## A search of crystals that contain iridium for a target density

We wish to identify which of 14 crystals that contain iridium comes within 0.50 g/cm³ of a density of 6.09 g/cm³. Each candidate is calculated separately in the unnamed code with PBEsol. We already know the mean atomic mass of all candidates. It is listed below.

```
candidate            mean atomic mass (u)
LaIr3Ge2 (P6/mmm)                  143.47
MnCoIr (Imma)                      102.03
Ir3Mo (P-6m2)                      168.15
Co3IrW2 (R-3m)                     122.78
Al7Ir (Cmmm)                        47.64
Sc3Al3Ga2Ir (P-62m)                 60.83
Ir2N (antifluorite)                132.82
NbIr6Ge6 (P6/mmm)                  129.39
MnIrGe2 (P6/mmm)                    98.10
PtRhIr2 (P4mm)                     170.61
Ni4Ir4Si5Ge3 (Pm)                   85.12
AlIr2W (P4/mmm)                    148.82
TiCoIr2 (P4mm)                     122.81
IrSe2 (rutile)                     116.72
```

It helps to know a trend seen in earlier results for crystals that contain iridium: a higher mean atomic mass usually comes with a higher density. We rely on this trend when picking candidates. For the first run we choose IrSe2, and obtain 9.51 g/cm³. Because this is too high, the next run is for Ni4Ir4Si5Ge3, a crystal with a lower mean atomic mass (85.12 u). It yields 10.43 g/cm³. Here the rule of thumb fails: the result for Ni4Ir4Si5Ge3 is further from the target. The mean atomic mass is a useful guide, but not a complete one. We are above the target, so we look for a lower mean atomic mass. The choice falls on Al7Ir, with 47.64 u, which gives 5.24 g/cm³. Assuming a straight line through the two most recent points, the target should correspond to a mean atomic mass of about 53.78 u. We therefore calculate Sc3Al3Ga2Ir, whose mean atomic mass of 60.83 u is closest, and obtain 5.85 g/cm³. Since the value lies within the tolerance, this is the crystal we set out to find. In total the search required four runs.